Using FLEUR with LDA, runs at several values of the biaxial strain in the (001) plane are made until the Fermi velocity of MoGe2 (I4/mmm) is within 0.010 ×10⁵ m/s of 4.129 ×10⁵ m/s. Before these calculations, all structures had been relaxed with PBEsol. Runs are available only at the following settings: -1, -0.5, 0, +0.5 and +1 %.

The search starts at 0 %, which gives 4.014 ×10⁵ m/s. That is too low. One run does not show which way to go, so a second run follows at −1 %. It gives 4.126 ×10⁵ m/s. The result lies within the tolerance, and the search is finished.